# A hunt through crystals that contain aluminium for a target formation energy

Which of 9 crystals that contain aluminium has a formation energy of −0.453 eV/atom, within 0.100 eV/atom? To find out, we calculate the formation energy with PBEsol+D3 in SIESTA 5.4.2, one candidate at a time.

Each candidate's mean atomic mass is known in advance, as the table shows:

| candidate | mean atomic mass (u) |
|---|---|
| AlGaAg2O4 (P-6m2) | 47 |
| Al5InP6 (P31m) | 36 |
| Al4Sb3As (I-42m) | 69 |
| AlGa4As4P (Cm) | 64 |
| Al3In2As3P2 (R3m) | 60 |
| Ga3AlAs4 (Cm) | 67 |
| Al3InHg2Te8 (C2) | 116 |
| Al2O3 (C2/m) | 20 |
| Al2O3 (R-3) | 20 |

Previous results give us a rule of thumb for crystals that contain aluminium. When their mean atomic mass is higher, their formation energy is mostly higher too, and this guides the choice.

We start with Al2O3 (C2/m), which comes out at −3.116 eV/atom. That is too low, so the next pick has a higher mean atomic mass: Al4Sb3As, at 69 u. It gives −0.186 eV/atom. On a straight line through the last two results, the target falls at a mean atomic mass of about 65 u. So we try AlGa4As4P, the closest one left at 64 u, and get −0.362 eV/atom. This is the crystal we were looking for.